This search varies the biaxial strain in the (100) plane for PdPt3Si3Ge (Pm). The target volume per atom is 15.316 Å³, within 0.040 Å³. Each run is a calculation with PBEsol in CP2K 2026.2. Runs are possible only at 0, +1.5, +3 and +4.5 %.

First run at +1.5 %. Result: 15.545 Å³.

Result so far: too high. From physics, stretching a crystal usually gives it more volume. The search therefore continues with 0 %, which gives 15.305 Å³.

The target 15.316 Å³ is met within the tolerance. The search ends here.

An interpolation between runs gives about +0.07 % for exactly 15.316 Å³.